## Matching a required mean nearest-neighbour distance within a set of crystals of space group Pn-3m

From 11 crystals of space group Pn-3m, a crystal is to be identified whose mean nearest-neighbour distance is 2.49 Å, within 0.03 Å. The mean nearest-neighbour distance is obtained one candidate at a time from PET-OMat-S calculations in UPET. The following table gives the mean atomic mass of all candidates, as known beforehand.

| candidate | mean atomic mass (u) |
|---|---|
| Hg3As2 | 150 |
| Mg3Sb2 | 63 |
| Cd3P2 | 80 |
| Zn3As2 | 69 |
| Hg3Sb2 | 169 |
| Zn3P2 | 52 |
| Cd3Bi2 | 151 |
| Cd3As2 | 97 |
| Au2S | 142 |
| Co2Si3Ge | 46 |
| In2O | 82 |

Since earlier results for crystals of space group Pn-3m show that a higher mean atomic mass mostly accompanies a larger mean nearest-neighbour distance, this relation serves as a guide in choosing among the candidates. The first candidate is Zn3As2, whose mean nearest-neighbour distance comes out as 2.58 Å. Since the value is too high, a candidate with a lower mean atomic mass is chosen, namely Zn3P2 (52 u). The calculation gives 2.48 Å. This crystal therefore satisfies the condition, and the search ends after two runs.